The question here is the isotropic strain at which the volume per atom of Pt (fcc) comes to 14.48 Å³, within 0.04 Å³. It is answered by calculations with LDA in the unnamed code. Calculations can be done at -3, -2.5, -2, -1.5, -1, -0.5, 0, +0.5, +1, +1.5, +2, +2.5 and +3 % and at no other setting.

At -2 %, the first run gives 13.91 Å³.
It is known that a stretched lattice has more volume per atom. With the current value too low, the search continues at 0 %, which yields 14.78 Å³.
A straight line through the last two runs reaches the target at about -0.69 %. The nearest setting available is -0.5 %, which gives 14.56 Å³.
Since the target falls between the results at -2 % and -0.5 %, a run at -1 %, which lies between the two, comes next and gives 14.34 Å³.
The neighbouring settings -1 % and -0.5 % give results on either side of 14.48 Å³, but neither lies within the tolerance. The closer of the two is -0.5 %, with 14.56 Å³. A straight line between the two results reaches 14.48 Å³ at about -0.68 %.